This memo describes a search for the biaxial strain in the (010) plane at which ZrGa6W (C2/m) has an in-plane stress of -2.2 GPa, with a tolerance of 0.4 GPa. The calculations use PBE in GPAW. Calculations are available only at the following settings: -2, -1, +1 and +2 %.

At +2 %, the initial run gives 3.8 GPa.

At this stage the result is too high. It is known that more stretching needs more tensile stress. The search therefore moves to -1 %, where the value is -2.1 GPa.

This meets the tolerance, and the search is complete after two runs.